Finding the share of Ge replaced by Pb at which Ge3SnTeSe3 (Pm) reached a chosen density

This search looked for the share of Ge replaced by Pb that gave Ge3SnTeSe3 (Pm) a density of 6.07 g/cm³, within 0.10 g/cm³. The density was calculated with rVV10, using the unnamed code. We were able to run the calculations at 0, 16.7, 50, 83.3 and 100 % and at no other settings.

The search began at 16.7 %, with a result of 5.66 g/cm³. The value was below the target. Since one run could not show the direction, a second run was made at 50 %, which gave 6.37 g/cm³. Although the target of 6.07 g/cm³ fell between the results of 16.7 % and 50 %, neither of these neighbouring settings came within the tolerance, so the search found no setting. The nearest result was 6.37 g/cm³, obtained with 50 %. Linear interpolation placed the target at roughly 36 %.